Among 9 crystals of space group Pnma that contain selenium, we look for one whose lattice parameter b comes to 4.1263 Å, allowing 0.0100 Å. The lattice parameter b is obtained with PBE+D3(BJ) in VASP 6.6.1, candidate by candidate.

Already available for all candidates is the mean atomic mass, listed in the following table.

```
candidate  mean atomic mass (u)
SbAsSe3                      87
In2Se3                       93
BiSeCl                      108
As2Se3                       77
Sb2SeS2                      77
SbSeI                       109
Bi2Se3                      131
Sb2Se2S                      87
BiSeI                       138
```

Among crystals of space group Pnma that contain selenium, a higher mean atomic mass has mostly gone together with a larger lattice parameter b in earlier results, and the search makes use of this.

For BiSeI, the first candidate, the calculation gives 4.2089 Å.

Being too high, the value points to a lower mean atomic mass. Accordingly, Bi2Se3 (131 u) is calculated next, giving 4.1195 Å.

The crystal sought is therefore this one, found within the tolerance of the target after two runs.